**Status of the search among crystals that contain zirconium for a wanted maximum zone-centre phonon frequency without LO shift**

The question is which of 11 crystals that contain zirconium has a maximum zone-centre phonon frequency without LO shift of 536 cm⁻¹, within 10 cm⁻¹. I answer it by calculating the candidates one after another with PET-OMat-S in UPET 0.3.1.

The table below gives the bulk modulus of each candidate, as known from earlier calculations.

| candidate | structure | bulk modulus (GPa) |
|---|---|---|
| ZrNiRuSi2 | I-4m2 | 174 |
| Zr2NCl | P-6m2 | 114 |
| Zr2TaP3 | I4/mmm | 148 |
| Zr2VRu3Si3 | Amm2 | 187 |
| ZrNb2 | cubic Laves | 131 |
| ZrHf2Ti2N5 | R3m | 252 |
| ZrHf5N6 | P2/m | 250 |
| ZrTiSiN | R3m | 154 |
| Zr7V | P-6m2 | 93 |
| Zr3HfO8 | Immm | 199 |
| Zr2AsN | P4/mmm | 162 |

Earlier results for crystals that contain zirconium show that those with a higher bulk modulus mostly have a higher maximum zone-centre phonon frequency without LO shift, and I used this to guide my choice.

The first calculation, for ZrHf5N6, gives 517 cm⁻¹.

Since the result is too low, I moved to ZrHf2Ti2N5, whose bulk modulus is higher at 252 GPa. The result is 542 cm⁻¹.

This crystal meets the target of 536 cm⁻¹, and I stopped the search here.